# Finding the right strain along [0001] under uniaxial stress for the volume per atom of Ga2InN3 (R3)

At what strain along [0001] under uniaxial stress does the volume per atom of Ga2InN3 (R3) reach 12.72 Å³, within 0.01 Å³? Calculations with PBEsol in VASP answer the question. The calculations could be run only at -0.8, 0, +0.8 and +1.6 %.

A first run at 0 % returns 12.67 Å³. The result is too low. Basic physics says that stretching a crystal usually gives it more volume. This makes +1.6 % the sensible next setting. It returns 12.78 Å³.

The last two runs define a straight line. It hits the target at roughly +0.73 %. At +0.8 %, the nearest setting, the value is 12.72 Å³. That is within the tolerance, so the search ends here.